### Finding the biaxial strain in the (001) plane at which Ge3Sn2Se5 (C2/m) reaches a target volume per atom

Here the task is to tune the biaxial strain in the (001) plane until the volume per atom of Ge3Sn2Se5 (C2/m) is 23.658 Å³, within 0.060 Å³. The runs are done with PBEsol in GPAW 26.7.0. The available runs cover -2, -1, 0, +1 and +2 %, and no other settings.

Our first run is at 0 %. The result is 23.340 Å³.

So far the value is too low. Since stretching a crystal usually gives it more volume, the next run uses +1 %, which gives 23.649 Å³.

This lies within the tolerance of the target, so no further runs are needed.